## Matching a target maximum zone-centre phonon frequency without LO shift within a set of crystals that contain calcium

We calculate the maximum zone-centre phonon frequency without LO shift of 9 crystals that contain calcium one by one with MACE-MPA-0 in MACE until one reaches 404 cm⁻¹ within 20 cm⁻¹. Previous calculations already determine the volume per atom for every candidate, which the table summarises.

| candidate | structure | volume per atom (Å³) |
|---|---|---|
| SrCaRu2O6 | I-42m | 12.19 |
| CaLu2ZrCu4 | R-3m | 19.76 |
| Sr2CaTa3O9 | Cmmm | 13.26 |
| BaCaPb2O6 | P4/mmm | 15.82 |
| Ca3Zn4As4 | Immm | 21.20 |
| CaEuMn4P4 | P2/m | 17.04 |
| Ca2LiInO4 | P4/mmm | 13.69 |
| CaHfPb2O6 | P4mm | 15.04 |
| Ca4TiRuO8 | Cmmm | 12.82 |

The choice follows a trend from earlier results for crystals that contain calcium: where the volume per atom is larger, the maximum zone-centre phonon frequency without LO shift is mostly lower.

For the first candidate, Ca4TiRuO8, the calculation yields 832 cm⁻¹. The value exceeds the target, so we move to CaLu2ZrCu4, whose volume per atom of 19.76 Å³ is larger. It gives 183 cm⁻¹. A straight line through the last two results puts the target at a volume per atom of about 17.40 Å³. Of the remaining candidates, CaEuMn4P4 comes closest, with 17.04 Å³, and gives 330 cm⁻¹. A linear estimate from the last two results places the target near a volume per atom of 15.67 Å³. The nearest remaining candidate is BaCaPb2O6 (15.82 Å³), which yields 673 cm⁻¹. None of the untried candidates has a volume per atom between 15.82 Å³ and 17.04 Å³, the range in which the results so far and the search rule place the wanted crystal. The search therefore ends after four runs without finding it. The closest value belongs to CaEuMn4P4, at 330 cm⁻¹.